The question was at which biaxial strain in the (0001) plane In6As5P (P3m1) would have a maximum zone-centre phonon frequency without LO shift of 316 cm⁻¹, to within 1 cm⁻¹. Calculations with PBEsol in the unnamed code were used to answer it. The only settings at which runs could be carried out were -2.4, -1.2, 0 and +1.2 %.

The search began at 0 %, with a result of 308 cm⁻¹. The value was below the target. Since one run could not show the direction, a second run was made at +1.2 %, which gave 304 cm⁻¹. The last two runs, joined by a straight line, pointed to about -2.4 %. Since the nearest available setting was -2.4 %, the run was made there. It gave 316 cm⁻¹. Since this lay within the tolerance, no further runs were needed, and three runs had been made in total.